The question here is which share of Ge replaced by P gives Ge4Sn (C2/m) a lattice parameter c of 10.25 Å, to within 0.01 Å. Calculations with PBE, run in CP2K 2026.2, are used to answer it. We can perform runs at 0, 4.17, 6.25 and 12.5 %, but at no other settings.

A first calculation at 0 % returns 10.30 Å.

The value obtained at the extreme setting used first is too high. This leaves only the settings on one side to be examined, beginning with 6.25 %, for which the calculation gives 10.25 Å.

With this the target of 10.25 Å is met within the tolerance, and the search is complete.